The aim is to find the pressure for which RbNaO (P4/nmm) has a minimum direct gap of 1.206 eV, to within 0.040 eV. Calculations with PBEsol, carried out in ABINIT, serve this purpose. For this purpose, computations are limited to the values 0, 1.5, 3 and 6 GPa.

An initial calculation at 0 GPa yields 0.976 eV. The search began at the edge of the range of settings, where the computed value proved too low. All remaining candidates lie on a single side, and among them 1.5 GPa is examined next, with a result of 1.230 eV. The result is therefore close enough to the target of 1.206 eV, and the search ends after two runs. The exact target of 1.206 eV would, according to interpolation between the runs, be attained at about 1.36 GPa.